Crystals that contain vanadium: finding a crystal by its volume per atom

Here the target is a volume per atom of 13.04 Å³, within 0.20 Å³. There are 10 crystals that contain vanadium to choose from. We work through them one at a time with PBEsol in Quantum ESPRESSO.

We start from the mean atomic mass, which is known for all candidates:

| candidate | mean atomic mass (u) |
|---|---|
| HfNb2V2N5 (R3m) | 54 |
| VPbCO (P3m1) | 72 |
| V2ZnCdO7 (C2) | 36 |
| NbVN2 (P4/mmm) | 43 |
| HfTiV2Si4 (Pmmm) | 55 |
| Ti2VC3 (I4/mmm) | 30 |
| V4MoSi3 (I4/mcm) | 48 |
| Ta2Nb3VN6 (P3) | 65 |
| HfVAl2Sb2 (F222) | 88 |
| V3Cr (Fm-3m) | 51 |

We use a rule from earlier results for crystals that contain vanadium. A higher mean atomic mass usually comes with a larger volume per atom. This guides the choice.

Start with HfTiV2Si4. The calculated volume per atom is 14.06 Å³. That is too high. So we pick a crystal with a lower mean atomic mass: V4MoSi3, whose mean atomic mass is 48 u. It gives 13.05 Å³. This crystal meets the target of 13.04 Å³. The search is complete.